## The Young's modulus of MgTe (wurtzite) as a function of share of Te replaced by S

I sought the share of Te replaced by S at which the Young's modulus of MgTe (wurtzite) comes to 49 GPa with a tolerance of 1 GPa, running HSE06 calculations in VASP 6.6.1 at several settings. Calculations are available only at the following settings: 0, 25, 50, 75 and 100 %.

At 100 %, the starting point, the result is 56 GPa. I began at one end of the range of settings, and the result there was too high. All remaining candidates lie on the opposite side, so the second run uses 50 %. It gives 43 GPa. A straight line through the last two runs reaches the target at about 73 %. The nearest available setting is 75 %, and there I obtain 49 GPa. This meets the target of 49 GPa within the tolerance, which concludes the search.

The following table gathers the runs described above in the order in which they were made.

| share replaced (%) | Young's modulus (GPa) |
|---|---|
| 100 | 56 |
| 50 | 43 |
| 75 | 49 |